This search covers 8 crystals of space group P4/nmm. The goal is a lattice parameter c of 8.0059 Å, within 0.1000 Å. Candidates are calculated one at a time with LDA in ABINIT 10.8.3. The table below lists the candidates with their known mean atomic mass.

```
candidate  mean atomic mass (u)
PbIF                        118
LiBeAs                       30
HfCd                        145
HfAu                        188
LiBeP                        16
LiBeSb                       46
KCdBi                       120
KCdSb                        91
```

We know something about crystals of space group P4/nmm from earlier results. Their mean atomic mass and lattice parameter c mostly rise together. So a candidate with a higher mean atomic mass likely has a larger lattice parameter c.

First comes LiBeSb. The calculated lattice parameter c is 6.4034 Å. The result is below the target. The next candidate should have a higher mean atomic mass. We take KCdBi, whose mean atomic mass is 120 u. It gives 8.1305 Å. The last two results give a linear estimate. The target should lie at a mean atomic mass of about 115 u. Among those left, PbIF is closest at 118 u. It yields 8.6974 Å. The result for PbIF moved away from the target. This goes against the rule of thumb. So the mean atomic mass is not all that counts. We continue the search. We are above the target. Next is KCdSb, with a lower mean atomic mass of 91 u. Its result is 8.0140 Å. The result is close enough to the target. This crystal is the answer.